Using rev-vdW-DF2 in VASP, we will calculate the minimum direct gap of 11 crystals of space group Pmm2 one by one until we find one at 1.1 eV, allowing a deviation of 0.1 eV.

Since the formation energy of each candidate was calculated earlier, we can list it right away:

| candidate | formation energy (eV/atom) |
|---|---|
| NbPb2SbO6 | -1.8077 |
| Pb4TeSe2S | -0.5204 |
| B2PN | -0.2848 |
| W3MoS8 | -0.9877 |
| W3MoSe8 | -0.5847 |
| W3MoTe8 | -0.1038 |
| Al4B4AsN7 | -0.6158 |
| ScTaPb2O6 | -2.5558 |
| Sr2TaBiO6 | -2.6142 |
| GaB7P8 | 0.1388 |
| AlB3P2N2 | -0.2653 |

What do earlier results for crystals of space group Pmm2 tell us? Mostly, a higher formation energy goes together with a smaller minimum direct gap, and we will let this guide the choice. Starting with GaB7P8, the calculation yields 0.6 eV. This is too low, so a crystal with a lower formation energy is taken next: Pb4TeSe2S, with -0.5204 eV/atom. It gives 0.2 eV. Here Pb4TeSe2S breaks the rule of thumb, since its result lies further from the target. This shows that formation energy is not everything, so we keep searching. Because the result is too low, we choose NbPb2SbO6, whose formation energy of -1.8077 eV/atom is lower. Its result is 1.1 eV. This crystal matches the target, which ends the search after three runs.